The problem is to find which of 10 crystals of three elements has a maximum atomic spin moment of 4.5 μB, within 0.1 μB. The maximum atomic spin moment is calculated with PBE+U in VASP 6.6.1, for one candidate at a time. The table below lists the volume per atom of the candidates, as obtained in earlier calculations.

| candidate | structure | volume per atom (Å³) |
|---|---|---|
| GdMg2Ag9 | P6_3/mmc | 20.4 |
| Gd3Cu3Bi4 | I-43d | 24.4 |
| Gd8Ga3Co | P6_3mc | 26.4 |
| EuZnGe | P6_3/mmc | 24.4 |
| Eu4TlIr | F-43m | 32.9 |
| Eu4LuMg24 | I-43m | 26.1 |
| Mg4MnO5 | P3m1 | 12.6 |
| Sr3Eu2Ga9 | R-3m | 24.2 |
| Mn2Pb4O7 | Cmce | 16.3 |
| SrFeF4 | Cmc2_1 | 14.9 |

For crystals of three elements, earlier results indicate that the maximum atomic spin moment is mostly larger where the volume per atom is larger. The choice of candidate is guided accordingly. We begin with Gd3Cu3Bi4, for which the calculation gives 6.9 μB. The value lies above the target, which points to a crystal with a smaller volume per atom. For Mg4MnO5, with 12.6 Å³, the result is 4.6 μB. The result matches the target of 4.5 μB within the tolerance, so this is the crystal we were looking for.